Calculations with AK13 in VASP are used to determine the shear strain between [110] and [001] at which the band gap of ZnS (zinc blende) equals 3.48 eV, within 0.01 eV. Structural relaxation preceded these calculations and was carried out with r2SCAN. Runs can be performed at 0, +2.25, +4.5 and +6.75 %, and at no other setting.

A first calculation at 0 % gives 3.73 eV. The first run used the extreme setting at one end of the available range, and its value was already too high. Only settings on one side of it could therefore bring the value down, and the next run used +2.25 %, which gave 3.66 eV. A straight line through the last two runs reaches the target at about +8.0 %. The nearest available setting is +6.75 %, which gives 3.48 eV. The deviation from the target is within the tolerance. The search therefore ends.

The following table summarizes every run described in the text, in the sequence in which it was performed.

| strain (%) | band gap (eV) |
|---|---|
| 0 | 3.73 |
| 2.25 | 3.66 |
| 6.75 | 3.48 |